Among 9 crystals of three elements, we look for a Debye temperature of 171.46 K within 20.00 K, calculating one candidate after another with PET-OMat-S in UPET.

For each candidate, the mean nearest-neighbour distance is known from earlier calculations and is shown below.

| candidate | structure | mean nearest-neighbour distance (Å) |
|---|---|---|
| In4AgAu | P4/mmm | 2.905 |
| TiRh2W | P4/mmm | 2.734 |
| Zr5HfO6 | P-6 | 2.195 |
| BaRuO3 | cubic perovskite | 2.193 |
| ScMoC2 | P6_3/mmc | 2.202 |
| AlBO3 | R-3c | 1.500 |
| LiNbO3 | R3c | 1.937 |
| Hg2As3I | C2/c | 2.665 |
| PtIrSi2 | Pmn2_1 | 2.420 |

In earlier results for crystals of three elements, the mean nearest-neighbour distance and the Debye temperature mostly moved in opposite directions, with a larger mean nearest-neighbour distance matching a lower Debye temperature. This informs which candidate comes next.

We begin with TiRh2W, which gives 352.25 K.

This is too high, so the next candidate has a larger mean nearest-neighbour distance: In4AgAu, with 2.905 Å. It gives 164.02 K.

The result is close enough to 171.46 K, and this crystal completes the search.